Looking through crystals that contain antimony for a given minimum direct gap

Goal: a minimum direct gap of 4.52 eV, within 0.06 eV, among 8 crystals that contain antimony. The minimum direct gap comes from revPBE+D3 calculations in SIESTA, one candidate at a time.

The following table shows the mean nearest-neighbour distance of the candidates, as obtained in earlier calculations.

| candidate | structure | mean nearest-neighbour distance (Å) |
|---|---|---|
| BiSbTe2S | R3m | 2.9721 |
| Al5SbP4 | I-4 | 2.4015 |
| Bi2Sb2Se3S3 | R3m | 2.8248 |
| Sb2S3 | R-3m | 2.7467 |
| Ga4SbP3 | P-43m | 2.4402 |
| AlSb | zinc blende | 2.6817 |
| CsSbF6 | R-3 | 2.1133 |
| BiSb3S6 | R3m | 2.7603 |

Earlier results for crystals that contain antimony show that those with a larger mean nearest-neighbour distance mostly have a smaller minimum direct gap. This guides the choice of the next candidate.

First candidate: Bi2Sb2Se3S3, with a minimum direct gap of 0.31 eV.

Since the value is too low, a smaller mean nearest-neighbour distance is needed. CsSbF6 has 2.1133 Å and gives 4.51 eV.

The search is complete after two runs, since this crystal is the one that was looked for.